Calculations with PBEsol in the unnamed plane-wave code were made to find at which share of Sn replaced by Ge the Young's modulus of Sn3N4 (P6_3/m) would come to 112.05 GPa, with a tolerance of 4.00 GPa. Only the settings 0, 33.3, 66.7 and 83.3 % were open to calculation.

The search began at 83.3 %, where the value came out at 169.26 GPa.

The first run used the extreme setting at one end of the available range, and its value was already too high. Only settings on one side of it could therefore bring the value down, and the next run used 66.7 %, which gave 146.79 GPa.

A straight line through the last two runs reached the target at about 41 %. The nearest available setting was 33.3 %, which gave 111.90 GPa.

Since the value was within the tolerance, the search concluded, having required three runs in all.